The question is which strain along [100] under uniaxial stress brings the volume per atom of VMnP2 (Pmn2_1) to 11.957 Å³, within 0.009 Å³. Calculations with PBEsol in Quantum ESPRESSO 7.5 answer it. The available settings are -3, -2, -1 and 0 %. No others can be run.

The search starts at 0 %. The result is 12.016 Å³. So far the result is too high. Since stretching a crystal usually gives it more volume, the next setting is -1 %. It gave 11.957 Å³. This is close enough to 11.957 Å³. The search is complete.